The pressure at which the lattice parameter a of MnGaPd2 (Heusler) equals 5.9905 Å, to within 0.0090 Å, is found by calculations in VASP 6.6.1 with PBEsol. The set of settings for which results can be obtained is limited to 0, 5, 10 and 20 GPa.

The search begins at 20 GPa, where the value is 5.9099 Å. The value so far is too low. Since pressure usually shortens the lattice parameters, the next run uses 10 GPa. It gives 5.9928 Å.

The tolerance is met, so no further run is needed. Interpolation between the runs gives about 10.28 GPa for exactly 5.9905 Å.